Using VASP with r2SCAN, we look for the biaxial strain in the (001) plane at which the density of Co2Pt3Si10 (I4/mmm) comes to 7.572 g/cm³, to within 0.010 g/cm³. Sampling is restricted to -2.4, -1.2, 0, +1.2 and +2.4 %, with nothing in between.

First run: -2.4 %, giving 7.681 g/cm³. So far the result is too high. Because stretching a crystal usually lowers its density, the search turns to -1.2 %. The run there gives 7.613 g/cm³.

Drawing a straight line through the last two points puts the target near -0.5 %, so 0 % comes next and gives 7.547 g/cm³. Neither -1.2 % nor 0 % hits the target of 7.572 g/cm³ within the tolerance, although the two neighbouring settings bracket it. With 7.547 g/cm³, 0 % comes closest. On a straight line between their results, the target falls at about -0.5 %.